The task is to find, among 13 crystals of space group Pmm2, a crystal with a band gap of 0.673 eV, within 0.100 eV. Candidates are calculated one after another with LAK in VASP 6.6.1. The calculations use structures that had previously been relaxed with PBE. For all candidates, the mean atomic mass is known in advance:

| candidate | mean atomic mass (u) |
|---|---|
| KTiSeO | 45 |
| RbCdHg3As3 | 128 |
| CuAg5Sn2 | 105 |
| GaInAsN | 68 |
| VMo3P4 | 58 |
| Hf3SnO8 | 65 |
| Ga2In2As3P | 78 |
| CaTi2PbO6 | 44 |
| Hf3GeO8 | 61 |
| Sr2ScTaO6 | 50 |
| CsBiTeSe | 137 |
| Ag2AuSn | 133 |
| Hf3SiO8 | 58 |

Since earlier results for crystals of space group Pmm2 show that a higher mean atomic mass mostly comes with a smaller band gap, the candidates are chosen with this in mind.

The calculation for CaTi2PbO6, the first candidate, yields 2.949 eV.

The value is above the target, which points to a higher mean atomic mass. Accordingly, Ga2In2As3P (mean atomic mass 78 u) is calculated and gives 0.700 eV.

With this value the target of 0.673 eV is met within the tolerance, and this crystal is taken as the one sought.